The share of Ge replaced by Hf that brings the formation energy of Ge3SnO8 (P2) to -2.5779 eV/atom ± 0.0800 eV/atom is sought, using PBEsol in CP2K. The answer must come from runs at 0, 33.3, 66.7 and 100 %, since these are the only settings that can be computed.

Run 1 is at 100 %: -3.1351 eV/atom.

The opening run at the end of the available range fell short of the target. With one side excluded, 33.3 % is tried next. It gives -2.0517 eV/atom.

From a straight line through the last two points, the target lies near 66 %. At 66.7 %, the nearest setting, the result is -2.5994 eV/atom.

This is close enough to -2.5779 eV/atom. The search is complete.